A step-by-step search among crystals of two elements for a target mean nearest-neighbour distance

The target is a mean nearest-neighbour distance of 2.51 Å, with a tolerance of 0.04 Å. There are 11 crystals of two elements to choose from. We calculate them one at a time, with rev-vdW-DF2 in CP2K.

Each candidate has a known mean atomic mass. The following table lists them.

```
candidate    structure  mean atomic mass (u)
WSb2            I4/mcm                142.45
Si2Sn             P3m1                 58.29
MoH           P4_2/mmc                 48.48
TaAl              Cmmm                103.97
HfAu2           I4/mmm                190.81
ScCl2         fluorite                 38.62
ScH2          fluorite                 15.66
WS2           P6_3/mmc                 82.65
YAs          rock salt                 81.91
LuAl2      cubic Laves                 76.31
BN               P-6m2                 12.41
```

Here is a useful pattern from earlier results. Among crystals of two elements, the mean nearest-neighbour distance is mostly larger when the mean atomic mass is higher. This guides the search.

Our first choice is ScH2. For it we obtain 2.06 Å.

The result is below what we want. We turn to Si2Sn, which has a higher mean atomic mass of 58.29 u. Its calculation gives 2.49 Å.

This crystal is the one we wanted. The search ends after two runs.